# Picking one of the films that contain nickel by its net spin moment per atom

We have 11 films that contain nickel. We want one with a net spin moment per atom of 1.34 μB, give or take 0.07 μB. Each candidate is calculated separately with BLYP in SIESTA 5.4.2. Before these calculations, the crystal structures had been relaxed. The method for that was PBEsol. First, the known values. Earlier calculations give each candidate's density of states near the Fermi level, as listed here.

```
candidate       crystal structure   film  DOS within 0.2 eV of the Fermi level (states/eV per atom)
Mn2CoNi(110)               P4/mmm  8.1 Å                                                      1.130
MnCoNiPd(110)                Pmm2  4.2 Å                                                      1.074
FeCoNi(100)                  I4mm  3.7 Å                                                      1.192
FeNi2Pt(110)                 Imma  6.3 Å                                                      0.934
CoNiPt2(110)                 Pmmm  6.4 Å                                                      1.315
NiCu2Pt(010)                   Cm  4.0 Å                                                      0.934
FeNiPd(010)                  Imm2  8.8 Å                                                      1.016
MnFe3NiPt(110)               P4mm  3.6 Å                                                      1.134
FeCo2NiB2(110)               Fmm2  3.6 Å                                                      0.957
NiCu(11-20)                  R-3m  6.2 Å                                                      1.128
NiMoSi(110)          half-Heusler  5.9 Å                                                      0.817
```

For films that contain nickel, a higher density of states near the Fermi level mostly goes with a larger net spin moment per atom. That is what earlier results show. So it guides which candidate we pick.

1. We start with FeCo2NiB2(110). The result is 0.83 μB.
2. Below target. We go to FeNiPd(010), with its higher density of states near the Fermi level of 1.016 states/eV per atom, and get 1.31 μB.

This meets 1.34 μB within the tolerance. So the search has found its crystal.